Our target is a density of 6.329 g/cm³, with a tolerance of 0.200 g/cm³. The candidates are 10 crystals of space group Pm. We compute their densities one by one with PBE in SIESTA. The table below gives the known mean atomic mass of every candidate.

| candidate | mean atomic mass (u) |
|---|---|
| ZrTi3Si3Ge | 49 |
| HfTi3Si3Ge | 60 |
| Nb3MoSi4 | 61 |
| ZrPt7Si5Ge3 | 113 |
| RbNaH2O2 | 24 |
| Si2GeSn3N8 | 43 |
| NiIrSi2 | 77 |
| ScAlGaInN4 | 39 |
| NiPd2PtGe4 | 95 |
| La2YScO6 | 51 |

For crystals of space group Pm, earlier results link the mean atomic mass to the density. A higher mean atomic mass mostly comes with a higher density. The search follows this trend.

Step 1: calculate Nb3MoSi4. The result is 6.592 g/cm³.

We are above the target. We therefore move to a lower mean atomic mass. The candidate HfTi3Si3Ge has 60 u and gives 6.220 g/cm³.

The value matches the target within the tolerance. This crystal is the one sought, found after two runs.